The question for Li2La2Ti3O10 (I4/mmm) is at which pressure its minimum direct gap reaches 2.18 eV, within 0.01 eV. We answer it with PBEsol calculations in Quantum ESPRESSO. The available settings are 0, 4, 8, 12 and 16 GPa, and any answer must come from this list.

A first run at 12 GPa yields 2.02 eV. This is too low. A single run says nothing about which way the value moves, so we tried 16 GPa as well and got 1.95 eV. Drawing a straight line through the last two results puts the target at roughly 2.9 GPa. The next run was therefore at 4 GPa, the nearest available setting, and gives 2.18 eV. This lies close enough to the target value of 2.18 eV, so no further runs are needed.

The following table gives every run from this report, listed in the order in which it was done.

| pressure (GPa) | minimum direct gap (eV) |
|---|---|
| 12 | 2.02 |
| 16 | 1.95 |
| 4 | 2.18 |